# Finding the biaxial strain in the (001) plane that gives NiSi2 (fluorite) the wanted strain normal to the plane

Using PBEsol in VASP, I search for the biaxial strain in the (001) plane at which the strain normal to the plane of NiSi2 (fluorite) equals -1.535 %, within 0.200 %. I can only run the calculation at the following settings: -1.5, -0.75, +0.75 and +1.5 %.

I start with a run at -0.75 % and obtain 1.095 %. My result is too high at this point. Since a crystal that is stretched in a plane usually gets thinner across it, the next setting should be +1.5 %. It gives -2.115 %. A linear estimate based on the last two runs gives about +1.09 %. Since +0.75 % is the nearest setting available, I run it and find -1.073 %. Neither +0.75 % nor +1.5 % gives a result within the tolerance, although the target of -1.535 % lies between them and no setting is available in between. The closest is +0.75 % with -1.073 %. Interpolating linearly, I estimate that the target is reached at about +1.08 %.